# Crystals of space group Cm screened for a prescribed band gap

From a set of 9 crystals of space group Cm, a crystal with a band gap of 1.637 eV, allowing a deviation of 0.090 eV, is to be found. Each candidate is calculated individually in VASP at the SCAN level. Prior to these calculations, all structures were relaxed with r2SCAN. The following table gives the known mean atomic mass of every candidate.

```
candidate   mean atomic mass (u)
Zr2Si2SO7                  31.89
Hg2SeS                    128.05
Zn2SeS                     60.45
Cd2SeS                     83.96
Zn2SnTe2Se                 97.27
W3Si4Ge2                   89.90
SiGe3Sn2                   80.57
Ga6SbAs3P2                 68.90
Ge5SnC6                    46.16
```

Earlier results for crystals of space group Cm show that those with a higher mean atomic mass mostly have a smaller band gap. This is used to guide the choice of candidates. A first calculation is made for Zr2Si2SO7, yielding 3.272 eV. This result is above the target, so a crystal with a higher mean atomic mass is taken next: Ga6SbAs3P2, whose mean atomic mass is 68.90 u. It gives 0.366 eV. Drawing a straight line through the last two points, the target should sit near a mean atomic mass of 52.71 u. Ge5SnC6 is nearest among those left, with 46.16 u, and comes out at 1.647 eV. The target is thereby met within the tolerance, and this crystal is taken as the one looked for.